The aim is to find the biaxial strain in the (001) plane at which BaSrRu2O6 (P4/mmm) has a density of states near the Fermi level of 0.691 states/eV per atom (tolerance 0.004 states/eV per atom). Calculations were run with PBE in VASP. The available settings are limited to -4.5, -3, -1.5 and 0 %.

At 0 %, the starting point, the result is 0.473 states/eV per atom. An undershoot at the very first run, which used the outermost setting, leaves a single direction open. Moving one step in that direction, to -1.5 %, gives 0.492 states/eV per atom. The last step went in the right direction but not far enough, so the next run is at -4.5 %, further on. It gives 0.702 states/eV per atom. The target falls between -4.5 % and -1.5 %. A run at -3 %, within that range, returns 0.693 states/eV per atom. This is within the tolerance of the target, so the search ends here.